Candidates: 11 crystals of space group C2. Target Debye temperature: 536.4 K, within 20.0 K. Method: MACE-MPA-0 in MACE 0.3.16, one candidate at a time. The volume per atom of every candidate is known from earlier calculations. It is listed below.

| candidate | volume per atom (Å³) |
|---|---|
| SnC3O8 | 9.90 |
| MgCu2GeSe2S2 | 21.50 |
| Si3Ge5Sn2C10 | 12.51 |
| GaB6As | 10.78 |
| Ti2GeO6 | 18.18 |
| Li2Al2SeS3 | 20.98 |
| GeC3O8 | 9.41 |
| Rb2NaTi2AgO6 | 15.90 |
| SiC3O8 | 9.14 |
| LuInSi2O7 | 12.58 |
| Mg3ZnGe4O12 | 11.41 |

Among crystals of space group C2, a larger volume per atom mostly goes with a lower Debye temperature. Earlier results show this. The choice of candidate follows it.

First up: SiC3O8, with a calculated Debye temperature of 828.9 K.

Too high. Rb2NaTi2AgO6, with a larger volume per atom of 15.90 Å³, comes next. It yields 287.1 K.

Linear estimate for the volume per atom: about 12.79 Å³. Nearest remaining candidate: LuInSi2O7, at 12.58 Å³. Result: 493.1 K.

The linear estimate calls for a volume per atom near 11.88 Å³. The closest remaining candidate is Mg3ZnGe4O12, with 11.41 Å³. The result is 541.8 K.

This crystal fits the requirement. No further candidates are needed.